Which of these 15 films with (001) faces has an ionisation energy of 7.1 eV, give or take 0.1 eV? We work through them one by one with PBEsol runs in VASP. All geometries had been relaxed with PBE before this step.

For a start, here is the band gap of each candidate from earlier calculations.

```
candidate,crystal structure,film,band gap (eV)
Na3AsS4(001),P-42_1c,10.8 Å,1.786
PdTe2(001),Pa-3,6.8 Å,0.172
TaNO(001),P2_1/c,5.2 Å,1.788
TiCu4S4(001),I-42m,21.4 Å,0.940
PtSnSe(001),P2_13,12.7 Å,0.401
CeO2(001),I4_1/amd,5.9 Å,1.306
ZrO2(001),P2_1/c,10.6 Å,3.882
HfO2(001),P2_1/c,5.3 Å,4.219
CaMoO4(001),I4_1/a,5.8 Å,3.592
Si2SnO6(001),C2/c,10.2 Å,1.366
KBr(001),rock salt,10.1 Å,4.230
NaBiO2(001),C2/c,9.6 Å,1.859
TiO2(001),I4_1/amd,4.9 Å,1.769
ScTaO4(001),P2/c,10.3 Å,3.269
Si3Ge(001),P2/m,"6.8 Å, H-capped",0.967
```

In earlier results for films with (001) faces, those with a larger band gap mostly showed a higher ionisation energy. So we lean on the band gap when choosing.

First candidate: PdTe2(001), with an ionisation energy of 4.9 eV. Too low, so we chose ScTaO4(001), with a larger band gap of 3.269 eV. It gives 6.8 eV. From a straight line through the last two results, we'd want a band gap near 3.758 eV. ZrO2(001) comes nearest (3.882 eV) and gives 7.2 eV. This is the crystal we were looking for, found after three runs.